Which strain along [100] under uniaxial stress yields the wanted mean nearest-neighbour distance for Nb2W2SeS7 (Pm)

The mean nearest-neighbour distance of Nb2W2SeS7 (Pm) should come to 2.4184 Å, within 0.0006 Å. The strain along [100] under uniaxial stress that achieves this is sought with PBE+D3(BJ) in VASP. At -3.6, -2.4, -1.2 and 0 % a run is possible, and at no other setting.

Starting at 0 % yields 2.4299 Å. Current value: too high. It is known that stretching a crystal usually moves its atoms apart. Accordingly, -2.4 % comes next and gives 2.4227 Å. A straight line through the last two runs reaches the target near -3.8 %. The nearest available setting is -3.6 %, which gives 2.4182 Å. This lies within the tolerance. Done in three runs.